# The minimum direct gap of In6AsP5 (C222) as a function of biaxial strain in the (001) plane

The question here: at what biaxial strain in the (001) plane does the minimum direct gap of In6AsP5 (C222) reach 0.76 eV, within 0.02 eV? We answer it with HSE06@PBE calculations in GPAW. For the structures, we relied on a prior relaxation with r2SCAN. Calculations can be done at -2.4, -1.2, 0, +1.2 and +2.4 % and at no other settings.

At 0 %, the first result is 1.04 eV. The value is too high, and one run alone does not show the direction, so we add a run at −1.2 %. Result: 1.07 eV.

Wrong direction. Going to the other side, at +1.2 %, we get 0.90 eV. The last two runs, joined by a straight line, point to roughly +3.2 %. We take +2.4 %, the nearest option, which gives 0.76 eV. That meets the target, so we stop after four runs.